Biaxial strain in the (10-10) plane required for a target band gap in ZnAlAsS (R3m)

For ZnAlAsS (R3m), the biaxial strain in the (10-10) plane is sought at which the band gap equals 2.147 eV to within 0.020 eV. The runs are done with HSE06 in VASP. Before these calculations, all structures had been relaxed with r2SCAN. The available settings are limited to 0, +1, +2 and +3 %.

At 0 %, the first result is 2.279 eV. With the extreme setting, the first result was too high. The search therefore continued on the one remaining side with +2 %, which gave 1.999 eV.

By a straight line through the two latest values, the target lies at about +0.9 %. At +1 %, the nearest setting, the result is 2.142 eV. The value is close enough to the target, so no further run is needed. The search took three runs.